**Searching among crystals that contain titanium for a chosen transverse speed of sound**

The task is to find, among 14 crystals that contain titanium, a crystal with a transverse speed of sound of 3.093 km/s, within 0.100 km/s. We calculate the transverse speed of sound for one candidate after another, with PBE in the unnamed code. Each candidate comes with a known mean atomic mass, listed here.

```json
[
  {"candidate": "CaTiO3", "structure": "cubic perovskite", "mean atomic mass (u)": 27},
  {"candidate": "Hf2TiSnO8", "structure": "P2", "mean atomic mass (u)": 54},
  {"candidate": "TiNbV2O8", "structure": "C2/m", "mean atomic mass (u)": 31},
  {"candidate": "Ba2TiRuO6", "structure": "P4/mmm", "mean atomic mass (u)": 52},
  {"candidate": "ZrTiPb2O6", "structure": "I4mm", "mean atomic mass (u)": 65},
  {"candidate": "HfTiSi2Ge2", "structure": "F222", "mean atomic mass (u)": 71},
  {"candidate": "Ti3Ag", "structure": "Cu3Au type", "mean atomic mass (u)": 63},
  {"candidate": "TiNb3N4", "structure": "Imm2", "mean atomic mass (u)": 48},
  {"candidate": "HfTiAlCuO6", "structure": "R3", "mean atomic mass (u)": 41},
  {"candidate": "BaSrHfTiO6", "structure": "Pmmm", "mean atomic mass (u)": 55},
  {"candidate": "Mg2TiGeO6", "structure": "R3", "mean atomic mass (u)": 27},
  {"candidate": "TiMo", "structure": "Cmmm", "mean atomic mass (u)": 72},
  {"candidate": "Ti2MnIr", "structure": "P4/mmm", "mean atomic mass (u)": 86},
  {"candidate": "TiAu2MoO6", "structure": "P4/mmm", "mean atomic mass (u)": 63}
]
```

In earlier results for crystals that contain titanium, crystals whose mean atomic mass is higher mostly have a transverse speed of sound that is lower. This gives us a reasonable order in which to try the candidates.

Our starting candidate is TiNb3N4. Its transverse speed of sound turns out to be 5.075 km/s. That lies above the target, so we look for a higher mean atomic mass. The choice is Ti2MnIr, whose mean atomic mass is 86 u, and the result is 3.149 km/s. The result lies within the tolerance, which makes this the crystal sought. No further candidates need to be checked.